## Finding the biaxial strain in the (010) plane that gives Sc3TaO7 (C222_1) the wanted density

I am searching for the biaxial strain in the (010) plane that brings the density of Sc3TaO7 (C222_1) to 5.455 g/cm³, within 0.010 g/cm³. Each run is a PBEsol calculation in VASP. My runs have to be done at one of -0.8, 0, +0.8 and +1.6 %.

The first run, at 0 %, gives 5.588 g/cm³.

So far the result is too high. I know that stretching a crystal usually lowers its density, so the next setting to try was +1.6 %. It gave 5.460 g/cm³.

Close enough to 5.455 g/cm³. Search done.